**A target elastic constant C13 among crystals of space group P-3m1**

The goal is a crystal with an elastic constant C13 of 36.6 GPa, within 8.0 GPa. The candidates are 11 crystals of space group P-3m1. We compute them one after another with MACE-MPA-0 in MACE 0.3.16. Previous calculations provide the volume per atom for all candidates. The table below collects them.

| candidate | volume per atom (Å³) |
|---|---|
| VMoAs2 | 15.642 |
| Li2ZrN2 | 10.384 |
| MgCdTe2 | 27.874 |
| HfMo2N3 | 10.788 |
| Ti4Nb2CN5 | 10.035 |
| WMo3N4 | 9.933 |
| Hf2NbO6 | 10.799 |
| Ba3Zr2PbO9 | 15.744 |
| Zr2NbO6 | 11.123 |
| CrAuTe2 | 24.003 |
| PtSn3Te8 | 29.818 |

In earlier results for crystals of space group P-3m1, a larger volume per atom usually accompanies a lower elastic constant C13. Candidates are chosen with this in mind.

CrAuTe2 is calculated first. The result is 53.5 GPa. The value lies above the target, so we move to a larger volume per atom. MgCdTe2 has 27.874 Å³ and gives 34.0 GPa. With this result inside the tolerance, the search identifies this crystal and stops.